# Selecting a crystal from crystals of space group R-3m by its elastic constant C33

The question is which of 10 crystals of space group R-3m has an elastic constant C33 within 8 GPa of 113 GPa. Calculations with SevenNet-0 in SevenNet are made for one candidate after another.

The table below lists the mean nearest-neighbour distance for each candidate. The values come from earlier calculations.

```
candidate    mean nearest-neighbour distance (Å)
Sc3Zn2AlO8                                 2.004
Mg2SeS                                     2.670
CoNi4Si10                                  2.329
Zr4HfP3C2                                  2.472
KBiTe2                                     3.288
Al2Co5                                     2.430
BaZrN2                                     2.434
Mg8As4Br3Cl                                2.756
NiRuSi4                                    2.372
Al4AgRhRu2                                 2.560
```

Earlier results for crystals of space group R-3m show that those with a larger mean nearest-neighbour distance mostly have a lower elastic constant C33. This guides the choice of candidates.

The first candidate, Sc3Zn2AlO8, gives 261 GPa.

The result is above the target. The next candidate, BaZrN2, has a larger mean nearest-neighbour distance of 2.434 Å and gives 268 GPa.

The result for BaZrN2 runs against the expected trend. Thus the mean nearest-neighbour distance is not the only factor. Since the result lies above the target, a crystal with a larger mean nearest-neighbour distance is taken next: Mg8As4Br3Cl, at 2.756 Å, which gives 76 GPa.

A straight line through the last two results puts the target at a mean nearest-neighbour distance of about 2.694 Å. Of the crystals left, Mg2SeS comes nearest (2.670 Å) and gives 118 GPa.

This value is within the tolerance. The search thus ends after four runs with this crystal.